A transverse speed of sound of 2.168 km/s, within 0.070 km/s, is to be found among 10 crystals that contain tin. Calculations with LDA in VASP 6.6.1 are carried out for one candidate at a time. The volume per atom of each candidate is known from earlier calculations and is listed in the table below.

```
candidate                  volume per atom (Å³)
BaSrTiSnO6 (Pmmm)                          12.7
TiSnO3 (cubic perovskite)                  11.6
MgZnSn2O6 (R3)                             11.1
Mg2Sn (antifluorite)                       24.7
Ba3SnO (Pm-3m)                             30.3
SnSiO4 (I-4m2)                             11.0
SnSe (rock salt)                           25.7
Si5GeSn2 (Pm)                              23.2
SnPb3S4 (Pm-3m)                            24.6
Sr2ZrSnO6 (Fm-3m)                          13.4
```

For crystals that contain tin, a larger volume per atom has mostly been found to go with a lower transverse speed of sound in earlier results, and the choice of the next candidate is guided accordingly.

The calculation is first performed for MgZnSn2O6, yielding a transverse speed of sound of 3.312 km/s. A crystal with a larger volume per atom is needed because the last value is too high. The choice falls on Si5GeSn2 (volume per atom 23.2 Å³), which gives 3.171 km/s. To lower the result, a crystal with a larger volume per atom is required, and Ba3SnO, with 30.3 Å³, is selected. It gives 2.187 km/s. Since this value lies within the tolerance, the crystal is identified as the one that was sought, three runs having been made in all.